We want the biaxial strain in its plane at which the band gap of BiSbTe3 (single layer) reaches 0.733 eV, within 0.009 eV, and we find it with PBEsol calculations in VASP. Here the calculations cover 0, +0.5, +1 and +2 % and no other settings.

We begin with +2 %, which gives 0.558 eV.

Starting at an end of the range, we get a value that is too low. That leaves one direction to search in. +0.5 % comes next and gives 0.687 eV.

A straight line through our last two results says about -0.03 %. We pick 0 %, the setting nearest to it, and get 0.729 eV.

That is within the tolerance, so we stop here after three runs.